Let me now determine at which biaxial strain in the (001) plane the effective electron mass of MnO2 (P4_2nm) equals 1.30 mₑ to within 0.01 mₑ. I calculate it with PBE, running VASP. My calculations are limited to the following settings: -2, -1, 0 and +1 %.

The first run, at 0 %, gives 1.36 mₑ. The result lies above the target, and a second run is needed to find the direction. At -1 % it comes out at 1.30 mₑ. That is within the tolerance, so I stop here.